Setting the volume per atom of SrCaSn2O6 (Fm-3m) through the choice of pressure

Which pressure gives SrCaSn2O6 (Fm-3m) a volume per atom of 12.81 Å³, within 0.03 Å³? Runs with PET-MAD-S 1.6 in UPET settle it. The available settings are 0, 2.5, 5 and 7.5 GPa, and no others.

The first run, at 0 GPa, gives 13.19 Å³.

So far the result is too high, and pressure lowers the volume per atom. The search therefore moves to 2.5 GPa and obtains 13.00 Å³.

A linear estimate based on the last two runs gives about 5.0 GPa. The closest setting available is 5 GPa, with 12.82 Å³.

The result is close enough to 12.81 Å³, and the search ends here.